The target is a minimum direct gap of 4.545 eV, within 0.200 eV, and the candidates are 11 crystals that contain silicon. Calculations with PBE+D3(BJ) in VASP are run for one of them at a time. The geometry of each crystal comes from an earlier relaxation with PBEsol. For every candidate we already have the mean atomic mass, and the table gives it.

\begin{tabular}{lr}
\hline
candidate & mean atomic mass (u) \\
\hline
SiO2 (P4\_12\_12) & 20.03 \\
SnSiO4 (Cmmm) & 35.13 \\
SiGe3O8 (P2/m) & 31.16 \\
Sr3SiS (P3m1) & 64.60 \\
SiGe2SnO8 (Imm2) & 35.00 \\
Ba2SiO4 (Pnma) & 52.39 \\
SiGeO4 (C2) & 27.45 \\
Ge2SiN4 (R3m) & 32.77 \\
SiGe9 (R3m) & 68.18 \\
SiGeN2O (P2\_1) & 28.95 \\
Si3GeO8 (C2) & 23.74 \\
\hline
\end{tabular}

For crystals that contain silicon, earlier results suggest that where the mean atomic mass is higher, the minimum direct gap is mostly smaller. That points us toward the next candidate.

The first candidate is SiGe2SnO8, and its minimum direct gap comes out as 1.769 eV.

We are below the target, so we move to a lower mean atomic mass and take SiO2 (20.03 u). The result is 5.616 eV.

From a linear estimate based on the last two results, the target lies at a mean atomic mass of about 24.20 u. The nearest remaining candidate, Si3GeO8 with 23.74 u, gives 4.624 eV.

This crystal satisfies the requirement, and we can stop after three runs.